**Tuning the lattice parameter b of YNbO4 (Cmmm) by pressure**

This protocol describes a search for the pressure at which the lattice parameter b of YNbO4 (Cmmm) equals 7.0998 Å within 0.0100 Å. All runs use MACE-MPA-0 in MACE 0.3.16. For this question, only the settings 0, 3, 6 and 12 GPa are open to us in the runs.

The starting point is 12 GPa, with a result of 6.9934 Å. Known from physics: pressure usually shortens the lattice parameters. With the current value too low, the search moves to 6 GPa and obtains 7.1003 Å. This lies within the tolerance around the target of 7.0998 Å, so the search ends after two runs.